### Target minimum direct gap of LaLuO3 (P3m1): scan over biaxial strain in the (0001) plane

The question was at which biaxial strain in the (0001) plane the minimum direct gap of LaLuO3 (P3m1) would come to 6.190 eV, with a tolerance of 0.008 eV. Calculations with HSE06@PBE in GPAW were used to answer it. The geometries came from an earlier relaxation with PBEsol. Calculations were possible only at -2, -1, 0, +1 and +2 %, so the search was restricted to these settings.

A first run was made at 0 %. It gave 6.300 eV.
The value was above the target. Since a single run gave no direction, we tried −2 % next, which gave 6.358 eV.
The result moved further from the target, so the search switched direction to +2 %, giving 6.192 eV.
With this result inside the tolerance, the search was complete after three runs.